The aim was to find the biaxial strain in the (0001) plane at which the mean nearest-neighbour distance of SnPb4Se3S2 (R-3m) reached 3.0257 Å, within 0.0008 Å. Calculations with CHGNet 0.3.0 in the chgnet package were used to answer this. The workflow allowed runs at -2, -1, 0, +1 and +2 % and at no other settings.

Starting at 0 %, the calculated value was 3.0300 Å.

The current value was too high, and stretching a crystal usually moves its atoms apart. Accordingly, -1 % was chosen as the next setting. Its run gave 3.0254 Å.

This was within the tolerance of the target, and the search ended after two runs.